We seek the pressure that brings the density of MgZnBrN (R3m) to 5.304 g/cm³, within 0.006 g/cm³, using MACE-MPA-0+D3(BJ) calculations in MACE 0.3.16. The admissible settings are 0, 0.5, 1 and 1.5 GPa, and no others.

Run 1 (0 GPa): 5.289 g/cm³. The value is too low. Given that pressure raises the density, the appropriate next setting is 0.5 GPa. The run with 0.5 GPa gives 5.318 g/cm³. Search ended without a match. Adjacent settings 0 GPa and 0.5 GPa bracket 5.304 g/cm³, yet neither is within the tolerance. The nearer result is that of 0.5 GPa, 5.318 g/cm³. By linear interpolation, the target would be reached at about 0.26 GPa.